### Biaxial strain in the (111) plane as a handle on the strain normal to the plane of K2SiF6 (Fm-3m)

At which biaxial strain in the (111) plane does the strain normal to the plane of K2SiF6 (Fm-3m) come to 0.89 %, within 0.09 %? Calculations with LDA in VASP answer this. For this exercise, the available settings are limited to -1, -0.5, +0.5 and +1 %.

We start at +0.5 % and obtain -0.43 %. So far the result is too low, and it is known that a crystal that is stretched in a plane usually gets thinner across it. The search therefore continues with -0.5 % and obtains 0.44 %. A straight line through the last two runs reaches the target at about -1.02 %. The nearest available setting is -1 %, which gives 0.88 %. With 0.88 % at -1 %, the search is finished after three runs.